Problem: find a crystal among 13 crystals that contain ruthenium with a formation energy of −1.84 eV/atom, within 0.06 eV/atom. Method: calculate the formation energy with PBE in VASP 6.6.1, candidate by candidate. The mean atomic mass of every candidate is already known and is listed below.

\begin{tabular}{lr}
\hline
candidate & mean atomic mass (u) \\
\hline
NiRu3Si2Ge (Pnma) & 70.10 \\
Ca2RuSnO6 (P4/mmm) & 39.59 \\
Al4RuMo (Cmmm) & 50.82 \\
NiPtRu3Si5 (P4mm) & 69.74 \\
Co2CuRu (P-6m2) & 70.62 \\
Co2IrRu (C2/m) & 102.79 \\
Mn2Ru3 (Immm) & 82.62 \\
AlAgPtRu2 (I4mm) & 106.41 \\
Al2NiPtRu (I4mm) & 81.76 \\
LuAg2RuO4 (C2/m) & 69.47 \\
Co2PtRuSi8 (R3m) & 53.22 \\
Al3NiRu (I4mm) & 48.14 \\
Al7Cu3Ir2Ru2 (P4mm) & 69.01 \\
\hline
\end{tabular}

For crystals that contain ruthenium, earlier results show that mean atomic mass and formation energy mostly rise together: a higher mean atomic mass usually means a higher formation energy. The choice follows from this. The search starts with LuAg2RuO4, which gives −1.43 eV/atom. Since the value is too high, we choose Al4RuMo, whose mean atomic mass is lower, at 50.82 u. Its result is −0.35 eV/atom. The result for Al4RuMo moved away from the target, against the rule of thumb, so the mean atomic mass is not all that counts. The search continues. Since the value is too high, we choose Ca2RuSnO6, whose mean atomic mass is lower, at 39.59 u. Its result is −1.86 eV/atom. The search is therefore complete after three runs, and this crystal is the answer.